The question considered here is which of 14 films with (0001) faces reaches a surface energy of 2.734 J/m² to within 0.100 J/m². Calculations in UPET with PET-OMat-S address it, candidate by candidate. Values of the mean nearest-neighbour distance, obtained in earlier calculations, are available for all candidates and are given below.

| candidate | crystal structure | film | mean nearest-neighbour distance (Å) |
|---|---|---|---|
| Si3N4(0001) | P6_3/m | 7.3 Å | 1.686 |
| In2O3(0001) | R-3c | 7.4 Å | 2.089 |
| CrSi2(0001) | P6_222 | 6.4 Å | 2.450 |
| LiAg2(0001) | P-3m1 | 13.6 Å | 2.753 |
| Li2AgP(0001) | P6_3/mmc | 15.2 Å | 2.516 |
| ScAu3(0001) | P6_3/mmc | 7.2 Å | 2.895 |
| Te(0001) | P3_121 | 11.9 Å | 3.092 |
| In3Cd(0001) | P6_3/mmc | 13.5 Å | 3.297 |
| In(0001) | hcp | 15.8 Å | 3.337 |
| ReW3(0001) | R-3m | 4.5 Å | 2.515 |
| Li5In4(0001) | P-3m1 | 8.8 Å | 2.869 |
| Co(0001) | hcp | 15.9 Å | 2.450 |
| Ga3Ni2(0001) | P-3m1 | 4.9 Å | 2.496 |
| GaInO3(0001) | R-3 | 14.3 Å | 2.012 |

The choice of candidates draws on earlier results for films with (0001) faces, which indicate that a larger mean nearest-neighbour distance mostly goes together with a lower surface energy.

Starting with GaInO3(0001), the calculated surface energy is 1.012 J/m².

The result is below the target, which points to a crystal with a smaller mean nearest-neighbour distance. For Si3N4(0001), with a mean nearest-neighbour distance of 1.686 Å, the value obtained is 2.719 J/m².

This crystal is therefore the one that was sought, and the search ends after two runs.